Let me now determine at which biaxial strain in the (0001) plane the density of CoNiPt2 (P3m1) equals 16.645 g/cm³ to within 0.050 g/cm³. I calculate it with PBEsol, running GPAW 26.7.0. Runs are possible at -3, -1.5, 0, +1.5 and +3 %, and at no other settings.

My first calculation is at 0 %. It gives 16.046 g/cm³. So far the result is too low, and I know that stretching a crystal usually lowers its density. That points me to -1.5 %. It gives 16.328 g/cm³. If the value changed linearly, the target would be reached at about -3.2 %. The closest available setting is -3 %. It gives 16.637 g/cm³. This is near enough to 16.645 g/cm³, and the search is finished.

For reference, here are all of these runs in the order I carried them out.

| strain (%) | density (g/cm³) |
|---|---|
| 0 | 16.046 |
| -1.5 | 16.328 |
| -3 | 16.637 |